We sought the pressure at which the maximum atomic spin moment of MnS (rock salt) reaches 3.585 μB, within 0.030 μB, using PBE calculations in VASP 6.6.1. Only the settings 0, 3, 6 and 12 GPa are accessible in the present set of runs.

Our initial setting of 0 GPa gives 4.078 μB. 3 GPa was tried next, because the first run, made at the end of the range of settings, gave a value that was too high and left candidates on one side only. It gave 3.972 μB.

At 12 GPa, the setting closest to the linear estimate of 14.0 GPa, the result is 3.567 μB. The result agrees with the target of 3.585 μB within the tolerance, so the search stopped here.